## Finding the biaxial strain in the (100) plane that gives TiCo2Ni (P4/mmm) the wanted Fermi velocity

So here's the problem: for TiCo2Ni (P4/mmm), what biaxial strain in the (100) plane gives a Fermi velocity of 2.399 ×10⁵ m/s, to within 0.005 ×10⁵ m/s? We'll work it out with PBEsol calculations in GPAW. Runs exist for -1.6, -0.8, 0, +0.8 and +1.6 %. Those are the only settings we can pick from.

Our first setting is 0 %, and it gives 2.374 ×10⁵ m/s. The result is too low. To find out which direction helps, we make a second run at −0.8 %, which comes out at 2.341 ×10⁵ m/s. A linear estimate from the last two points puts the target near +0.61 %. So we go to +0.8 %, the closest available setting, and get 2.400 ×10⁵ m/s. So the result falls within the tolerance, and the search is finished after three runs.